The question addressed here is which of 9 crystals that contain calcium reaches a shear modulus of 32.6 GPa, with a tolerance of 2.0 GPa. It is answered by calculating the shear modulus with PBEsol in GPAW 26.7.0, candidate by candidate.

Earlier calculations provide the formation energy for every candidate, as given in the following table.

| candidate | structure | formation energy (eV/atom) |
|---|---|---|
| CaMgTe2 | P3m1 | -1.047 |
| SrCaO2 | P-6m2 | -2.778 |
| CaAlAsO | P6_3mc | -1.857 |
| Ca2NbAlO6 | Fm-3m | -3.039 |
| Ca4TeSe3 | Pm-3m | -1.905 |
| CaCd3 | Cu3Au type | -0.215 |
| CaLiAlAg | F-43m | -0.164 |
| CaMgHfGe2 | Cmmm | -0.527 |
| CaSiGe | R3m | -0.448 |

In earlier results for crystals that contain calcium, those with a higher formation energy have, for the most part, a lower shear modulus. The selection of candidates takes this into account.

SrCaO2 is taken as the starting candidate, and its shear modulus is found to be 52.0 GPa.

With the value too high, Ca4TeSe3 is chosen next for its higher formation energy of -1.905 eV/atom. The calculation returns 31.5 GPa.

With this result inside the tolerance, the crystal sought has been found after two runs.